The task is to find one of 11 crystals that contain gallium whose effective electron mass is 0.13 mₑ, within 0.01 mₑ. The effective electron mass is obtained from calculations with PBEsol in SIESTA 5.4.2, made for a single candidate at a time. The crystal structures used here had been relaxed beforehand with PBE.

The band gap of each candidate is already known from earlier calculations and is listed in the following table.

```
candidate    structure  band gap (eV)
AlGa4P5            I-4          1.572
Zn2Ga2CdO6         R3m          0.416
Sc3Zn2GaO8        R-3m          2.834
LuAlGaInO6          Cm          1.935
LuGaO3        P6_3/mmc          2.078
Ga3InO6             Cm          1.172
Ga2AsP            P3m1          0.711
YGaN2             P3m1          0.820
LuYGa2O6        P4/mmm          2.796
YGa5N6            P3m1          1.512
Al2Ga3SbAs4       Imm2          0.402
```

The candidates are chosen with a rule drawn from earlier results for crystals that contain gallium, in which those with a larger band gap have mostly shown a larger effective electron mass.

1. Taking YGa5N6 as the first candidate, we obtain an effective electron mass of 0.16 mₑ.
2. As the last result is too high, we move to Ga3InO6, whose band gap is smaller at 1.172 eV, and obtain 0.17 mₑ.
3. Contrary to the rule of thumb, Ga3InO6 takes the result further from the target, which shows that the band gap is not the only factor at work. We continue the search all the same. To bring the result down, a crystal with a smaller band gap is chosen, namely YGaN2 at 0.820 eV, and it yields 0.13 mₑ.

This meets the target 0.13 mₑ within the tolerance, and the search among the crystals concludes after three runs.